The question was which of 15 crystals that contain zinc had a band gap of 2.919 eV, within 0.100 eV. We calculated the band gap one candidate at a time, with r2SCAN+rVV10 in VASP 6.6.1. We did not relax the structures here. That had been done earlier with PBEsol.

The mean atomic mass did not need calculating. It was known for all candidates, as follows.

```
candidate,structure,mean atomic mass (u)
MgZn3O4,Pm-3m,35.56
Zn6Te3Se2S,Pm,80.42
ZnGa2GeO6,I4/m,37.34
ZnCo2As,Heusler,64.54
Mg3ZnSn2O8,R-3m,35.98
ZnCu,R-3m,64.46
YZnPt,I4mm,116.46
ZnGa4CdO8,F-43m,41.76
ZnCdSe2,P3m1,83.93
SrZnCuGe2,I-4m2,72.36
YZnAu,I4mm,117.09
MgZn2O3,Cm,33.84
MnZn2Au,P4/mmm,95.67
Zn2Hg2Te3S,Pm,118.35
Mg3ZnO4,Pm-3m,25.29
```

For crystals that contain zinc, earlier data linked mean atomic mass and band gap. A higher mean atomic mass mostly came with a smaller band gap. That guided which candidate we tried. First came YZnPt. Its band gap was 0.000 eV. Below the target. A crystal with a lower mean atomic mass was needed. We took Mg3ZnO4 (25.29 u), which gave 2.961 eV. This crystal met the target of 2.919 eV. The search ended.